Target: a volume per atom of 10.98 Å³ for TaNb2N3 (Amm2), within 0.01 Å³. The setting to vary is the strain along [100] under uniaxial stress. All runs use PET-MAD-S 1.6 in UPET 0.3.1. Settings are fixed in advance. They are -1.5, -0.75, 0, +0.75 and +1.5 %, and runs are possible at these only.

The search starts at 0 %. The result is 10.88 Å³. So far the result is too low. Since stretching a crystal usually gives it more volume, the search moves to +1.5 %. That run gives 10.98 Å³. This lies within the tolerance. The search took two runs.